At what strain along [010] under uniaxial stress does the volume per atom of TaNbP2 (Imm2) come to 15.512 Å³, within 0.006 Å³? To answer this, we carried out PBEsol calculations with GPAW. The setting can take only the values -1, -0.5, 0, +0.5 and +1 %, and no other values were available for the calculations.

A first run at 0 % gives 15.524 Å³. Our value is too high. We know that stretching a crystal usually gives it more volume, so the next setting to try is −0.5 %, and it yields 15.496 Å³. None of the settings reaches the target of 15.512 Å³ within the tolerance. It lies between the results for the neighbours −0.5 % and 0 %. Of these, 0 % is closer, giving 15.524 Å³, and a straight line between the two results reaches the target at about −0.21 %.